Finding the thickness of a hydrogen-capped film with (001) faces that gives Si (diamond) the wanted electron affinity

The question here is at which thickness of a hydrogen-capped film with (001) faces the electron affinity of Si (diamond) reaches 4.06 eV, within 0.02 eV. I answer it with calculations using PBEsol in VASP. For reference, the settings that can be run are 4.1, 9.5, 14.9 and 20.4 Å. Values in between cannot be computed directly.

I start at 14.9 Å, which gives 4.02 eV. This is below the target. To see how the value responds, I run at 9.5 Å as well and get 3.88 eV. The direction was wrong. On the other side, at 20.4 Å, the value is 4.07 eV. This lies within the tolerance of the target, so the search ends here.